## Search for a given band gap among crystals of space group Cm

Among 10 crystals of space group Cm, one is sought whose band gap equals 1.6 eV, to within 0.2 eV. Candidates are calculated one after another with r2SCAN, using the unnamed code. The calculations rest on crystal structures obtained beforehand by relaxation with PBE.

Each candidate's mean atomic mass has been determined previously and is shown below.

| candidate | mean atomic mass (u) |
|---|---|
| Ge2Bi2Te5 | 133.47 |
| Sc2SiGeO7 | 27.51 |
| Al2SiGeO7 | 24.24 |
| Ga6SbAs3N2 | 66.07 |
| ZrHfGe2O8 | 45.25 |
| TaMo5N6 | 62.06 |
| Al3Ga2As2P3 | 46.32 |
| GaIn3N4 | 58.78 |
| Co5Pt3Si8 | 69.04 |
| Al2GaAs3 | 58.08 |

The choice of candidates rests on earlier findings for crystals of space group Cm, according to which their mean atomic masses and band gaps mostly vary in opposite directions.

1. The first calculation concerns GaIn3N4 and yields a band gap of 0.2 eV.
2. Since the value falls short of the target, the search turns to a crystal with a lower mean atomic mass, namely ZrHfGe2O8 (45.25 u). The result is 4.0 eV.
3. A straight line through the last two results places the target at a mean atomic mass of about 53.80 u. Among the remaining candidates, Al2GaAs3 comes nearest, with 58.08 u, and gives 1.5 eV.

The result matches the target of 1.6 eV, so this crystal is the one sought, found after three runs.